Using PET-MAD-S 1.6 in UPET, we search for the strain along [111] under uniaxial stress at which the transverse strain of Sn (fcc) comes to -0.89 %, allowing a deviation of 0.09 %. The calculations cover only the settings -2.4, -1.2, +1.2 and +2.4 %.

The search opens with a run at -2.4 %. It yields 1.01 %. So far the value is too high. Given that a crystal that is stretched in one direction usually shrinks across it, the search turns to +1.2 %, where the calculation yields -0.45 %. The last two runs, joined by a straight line, point to roughly +2.3 %. We choose +2.4 %, the nearest available setting, and find -0.85 %. With this value inside the tolerance, the search stops. It takes three runs in all.

The runs discussed so far are summarised in the following table, in chronological order.

```
strain (%)  transverse strain (%)
-2.4                         1.01
1.2                         -0.45
2.4                         -0.85
```